**Finding the biaxial strain in the (0001) plane that gives TaNbCN (P3m1) the mean nearest-neighbour distance I want**

The question is at which biaxial strain in the (0001) plane the mean nearest-neighbour distance of TaNbCN (P3m1) reaches 2.2220 Å, within 0.0009 Å, and PBE calculations in GPAW are used to find it. The calculations can only be done at -0.5, 0, +0.5 and +1 %, not at values in between.

The search begins at 0 %, which gives 2.2146 Å. At this point the result is too low. We know that stretching a crystal usually moves its atoms apart, so the search moves to +1 %, and that run gives 2.2239 Å.

The target lies between the results at 0 % and +1 %, so the next run is at +0.5 %, in between, and it gives 2.2192 Å. The target of 2.2220 Å lies between the results for +0.5 % and +1 %, which are neighbouring settings, but neither result is within the tolerance. The closest is +1 % at 2.2239 Å, and a straight line between the two results would reach the target at about +0.80 %.